For WMoSn2Se8 (Imm2), which strain along [001] under uniaxial stress brings the mean nearest-neighbour distance to 2.6382 Å, give or take 0.0009 Å? We find out by running rev-vdW-DF2 in VASP 6.6.1. In this set of calculations, runs are possible at -2.4, -1.2, 0 and +2.4 % and nowhere in between.

The first run, at 0 %, gives 2.6516 Å. We are too high at the moment. Recall that stretching a crystal usually moves its atoms apart. Following that, we try -1.2 % next, which gives 2.6453 Å.

A linear estimate from the last two points puts the target near -2.6 %, so we run at -2.4 %, the closest setting, and get 2.6380 Å. That meets the target, so we stop after three runs.